**Screening crystals that contain tantalum for a target formation energy**

We search 10 crystals that contain tantalum for a formation energy of -0.2303 eV/atom, allowing a deviation of 0.0500 eV/atom. The calculations, one candidate at a time, use PET-OMAD-S in UPET.

From earlier calculations we know the volume per atom of each candidate, and these values are collected in the table that follows.

\begin{tabular}{lr}
\hline
candidate & volume per atom (Å³) \\
\hline
HfTa2C3 (P2/m) & 11.301 \\
ZrTa3Si4 (Pmm2) & 16.188 \\
Ta2N (I4\_1/amd) & 13.091 \\
TaWGe (P3m1) & 16.955 \\
HfTiTa2Si8 (Pm) & 14.718 \\
Ta3MoN4 (P-6m2) & 10.451 \\
Ta5Mo (Cmmm) & 17.215 \\
TaMoSi (P-62m) & 15.024 \\
TaNbN2 (P-6) & 11.292 \\
TaAlAg2 (Pccm) & 16.663 \\
\hline
\end{tabular}

For crystals that contain tantalum, earlier results suggest that a larger volume per atom mostly goes with a higher formation energy. This trend helps us decide which candidate to try next.

Our first choice is TaAlAg2. Its formation energy is 0.0543 eV/atom. Too high. A crystal with a smaller volume per atom should bring us closer, so we try TaMoSi with 15.024 Å³, which gives -0.5882 eV/atom. A straight line through the last two results puts the target at a volume per atom of about 15.937 Å³. Nearest remaining: ZrTa3Si4 (16.188 Å³), which gives -0.3938 eV/atom. The results collected so far, read together with the rule behind the search, place the volume per atom of the wanted crystal between 16.188 Å³ and 16.663 Å³. Since no candidate that remains untried has a volume per atom in that interval, the search stops here. The nearest value came from ZrTa3Si4, which gave -0.3938 eV/atom.